Crystals with the rock-salt structure screened for maximum zone-centre phonon frequency without LO shift

Goal: find, among 9 crystals with the rock-salt structure, a crystal whose maximum zone-centre phonon frequency without LO shift is within 7.0 cm⁻¹ of 478.9 cm⁻¹. The maximum zone-centre phonon frequency without LO shift of each candidate is calculated separately with r2SCAN in GPAW 26.7.0. Earlier calculations already provide the volume per atom for each candidate. These values are:

```
candidate	volume per atom (Å³)
ZrN	12.0
BaO	21.6
YSe	23.8
CdO	13.0
ScSb	25.4
BaS	33.4
BaSe	36.9
BaTe	44.3
CdTe	27.9
```

Earlier results show a trend for crystals with the rock-salt structure. Those whose volume per atom is larger mostly have a lower maximum zone-centre phonon frequency without LO shift, and this guides the selection.

Candidate 1, ScSb, yields 206.7 cm⁻¹. That is too low, so a crystal with a smaller volume per atom comes next: ZrN, with a volume per atom of 12.0 Å³. It gives 483.4 cm⁻¹. This crystal meets the target of 478.9 cm⁻¹, and the search stops here.